# Searching among films with (11-20) faces for a given ionisation energy

To find which of 12 films with (11-20) faces has an ionisation energy of 6.0 eV within 0.1 eV, candidates are calculated one at a time with PBEsol in Quantum ESPRESSO. The crystal structures had been relaxed with PBE before these calculations. The table below lists the band gap of every candidate, taken from earlier calculations.

| candidate | crystal structure | film | band gap (eV) |
|---|---|---|---|
| YAlO3(11-20) | R-3c | 10.6 Å | 4.0 |
| AlAs(11-20) | wurtzite | 8.1 Å | 1.7 |
| Na2BrCl(11-20) | R-3m | 10.4 Å | 3.8 |
| Y2O3(11-20) | P-3m1 | 7.3 Å | 2.8 |
| Al2Ga2InAs5(11-20) | R3m | 4.1 Å | 1.7 |
| SnPbTeSe(11-20) | R3m | 8.9 Å | 0.8 |
| ZnHg4S5(11-20) | R3m | 8.3 Å | 0.9 |
| SrSnSe2(11-20) | R-3m | 8.8 Å | 1.5 |
| SrPbCl4(11-20) | R-3m | 10.0 Å | 4.0 |
| In2TeC(11-20) | R3m | 8.0 Å | 0.6 |
| Al2BAs3(11-20) | P3m1 | 7.7 Å | 0.8 |
| CuAgCl2(11-20) | P3m1 | 5.9 Å | 1.5 |

The choice is guided by a trend seen in earlier results for films with (11-20) faces: those with a larger band gap mostly show a higher ionisation energy.

The search starts with CuAgCl2(11-20), whose ionisation energy comes out as 5.6 eV. That is too low, so a crystal with a larger band gap comes next: AlAs(11-20), whose band gap is 1.7 eV. It gives 5.5 eV. With AlAs(11-20), the value moved the wrong way despite the rule of thumb, showing that the band gap alone does not decide the outcome. The search continues from here. Since the value is too low, the search turns to a larger band gap, choosing Na2BrCl(11-20) (3.8 eV). It gives 6.0 eV. This crystal is the one that was looked for, so the search ends after three runs.